At which share of Al replaced by Ga does the volume per atom of SrAlSiH (P3m1) come to 19.04 Å³, within 0.02 Å³? Calculations with r2SCAN in the unnamed plane-wave code answer this. Only the settings 0, 25, 50, 75 and 100 % are available for this search.

At 100 %, the first calculation gives 18.73 Å³. The opening run takes the outermost setting and falls short of the target. No setting lies further out, so the next candidate is 75 %. It gives 18.83 Å³.

By a linear estimate from the last two runs, the target lies at about 22 %. At the nearest setting, 25 %, the result is 19.04 Å³. This lies within the tolerance, so the search stops here.